# Target mean nearest-neighbour distance within crystals of three elements

Among 10 crystals of three elements, the search looks for a mean nearest-neighbour distance of 2.5341 Å, within 0.0600 Å. Each candidate is calculated in turn with PW91 in GPAW. The candidates and their known mean atomic masses:

| candidate | structure | mean atomic mass (u) |
|---|---|---|
| Pb4TeSe3 | Pm-3m | 149.2 |
| SnSiO4 | I-4 | 35.1 |
| CsPbBr3 | cubic perovskite | 116.0 |
| ZrHfN2 | P-6m2 | 74.4 |
| TaNbC2 | P4/mmm | 74.5 |
| SiGeO4 | I-4 | 27.5 |
| IrRuSi2 | P4/mmm | 87.4 |
| TiSiO4 | Cmmm | 23.3 |
| ScInN2 | R-3m | 46.9 |
| K5AgTe3 | P-62m | 76.2 |

Earlier results for crystals of three elements show that those with a higher mean atomic mass mostly have a larger mean nearest-neighbour distance. This guides the choice here.

1. TaNbC2 is run first and yields 2.2369 Å.
2. That is too low, so a crystal with a higher mean atomic mass is next: IrRuSi2, at 87.4 u. It gives 2.5718 Å.

This is the crystal that was sought, and the search ends.